Task: among 11 crystals of three elements, find one with a volume per atom of 30.0 Å³, within 0.8 Å³. Each candidate is calculated separately with r2SCAN in the unnamed plane-wave code.

Known in advance is the mean atomic mass of each candidate, as listed here:

| candidate | mean atomic mass (u) |
|---|---|
| CaY6Ag (P-6m2) | 85.17 |
| ZrTaV4 (I-4m2) | 79.32 |
| ZrPd7As2 (I4/mmm) | 98.60 |
| CaY6Au (P-6m2) | 96.31 |
| Cd3Br4F2 (I4/mmm) | 77.20 |
| In2CuAg (P3m1) | 100.26 |
| ZnPbO2 (P2_1/m) | 76.14 |
| NbBiO4 (Pnna) | 60.98 |
| TiNb2N3 (Immm) | 45.95 |
| SiSeS (P4/mbm) | 46.37 |
| WMoN2 (P-6m2) | 76.95 |

In earlier results for crystals of three elements, crystals with a higher mean atomic mass mostly show a larger volume per atom. That is the rule used here to select candidates. The first candidate is TiNb2N3, with a volume per atom of 10.3 Å³. Since the result is too low, we pick a crystal with a higher mean atomic mass, namely CaY6Au (96.31 u), and get 30.3 Å³. That is within the tolerance, so this crystal is the answer, found after two runs.